Which biaxial strain in the (11-20) plane gives La3ScO6 (R-3) a mean nearest-neighbour distance of 2.1843 Å, within 0.0006 Å? To find out, we calculate the mean nearest-neighbour distance with PET-OMAD-S in UPET 0.3.1 at several settings. Only the settings -1.5, -1, -0.5 and 0 % are open to calculation, and no values in between can be tried.

Our first calculation is made at 0 %. It gives 2.1915 Å. So far the value is too high. Physics gives a clear hint here: stretching a crystal usually moves its atoms apart. Following that hint, we move to -1 % and obtain 2.1843 Å. This is within the tolerance, and the search ends here after two runs.